Question: at what pressure does the mean nearest-neighbour distance of TaNi2 (I4/mmm) reach 2.54 Å, within 0.01 Å? I answered this with WC calculations in GPAW. Only 0, 5, 10 and 15 GPa can be run, and nothing in between.

The initial calculation at 0 GPa gives 2.58 Å. The value so far is too high. Since pressure usually brings the atoms closer together, the next setting to try is 5 GPa, which gives 2.56 Å. Fitting a line through the last two results puts the target near 10.0 GPa. I ran the nearest setting, 10 GPa: 2.54 Å. That is close enough to 2.54 Å to be within the tolerance, so no further runs are needed.